Determination of the biaxial strain in the (100) plane that yields a target mean nearest-neighbour distance in ZrSi5N8 (Pm)

The question addressed here is at which biaxial strain in the (100) plane the mean nearest-neighbour distance of ZrSi5N8 (Pm) reaches 1.7596 Å, within 0.0007 Å. It is answered by CHGNet 0.3.0 calculations in the chgnet package. Calculations can be carried out only at -2.4, -1.6, -0.8 and 0 %.

The initial run is made at 0 % and yields 1.7648 Å.
The current value is too high. It is known that stretching a crystal usually moves its atoms apart. The search therefore moves to −0.8 %, which yields 1.7599 Å.
Since this is within the tolerance, the search terminates here, having required two runs.